Finding the strain along [001] under uniaxial stress that gives FeNi (P4/mmm) the wanted uniaxial stress

The goal is a uniaxial stress of −2.0 GPa for FeNi (P4/mmm), within 0.3 GPa. We change the strain along [001] under uniaxial stress and calculate the uniaxial stress with PBE, using SIESTA. Only the settings -1.6, -0.8, +0.8 and +1.6 % can be used for the runs.

The first run is at +1.6 %. It gives 2.3 GPa. With −0.8 % we get −1.8 GPa. We chose this setting because the last value was too high and more stretching needs more tensile stress. The run at −0.8 % gives −1.8 GPa. This is within the tolerance, so the search ends after two runs.